This part searches for a value of the biaxial strain in the (0001) plane that brings the Fermi velocity of VC (WC type) to 2.611 ×10⁵ m/s. Results within 0.005 ×10⁵ m/s count as a match. The method is PBEsol, and the program is VASP. Results can be computed for -2, -1, 0, +1 and +2 %, but not for any other setting.

A first run is made at 0 %. It gives 2.580 ×10⁵ m/s. This is too low. One result is not enough to tell which way to change the setting. I therefore tried -2 %, which gives 2.614 ×10⁵ m/s.

The result matches 2.611 ×10⁵ m/s within the tolerance. So the search stops after two runs. An interpolation between the runs gives about -1.82 % for exactly 2.611 ×10⁵ m/s.